Among 13 crystals of space group P6_3/mmc, the one with a shear modulus of 20.07 GPa, within 3.00 GPa, is sought. The shear modulus is calculated with PBE in GPAW 26.7.0 for one candidate at a time.

The mean nearest-neighbour distance of each candidate, known from earlier calculations, is listed below.

```
candidate	mean nearest-neighbour distance (Å)
YN	2.32
Li3As	2.56
Li3Bi	2.77
Na2Te	3.18
Ca	3.91
Nb2BP	2.36
Na3As	2.97
HfC	2.23
NaBr	2.92
Ag	2.92
AlInS3	2.44
Li3Sb	2.71
SrReH9	1.78
```

The choice of candidates is guided by earlier results for crystals of space group P6_3/mmc, in which a larger mean nearest-neighbour distance mostly goes with a lower shear modulus.

For NaBr, the first candidate, the calculated shear modulus is 4.43 GPa. This result is below the target, so a crystal with a smaller mean nearest-neighbour distance is taken next: Li3Sb, whose mean nearest-neighbour distance is 2.71 Å. It gives 24.15 GPa. Drawing a straight line through the last two points, the target should sit near a mean nearest-neighbour distance of 2.75 Å. Li3Bi is nearest among those left, with 2.77 Å, and comes out at 20.79 GPa. This is within the tolerance around the target of 20.07 GPa, so this crystal is the one sought. The search is ended after three runs.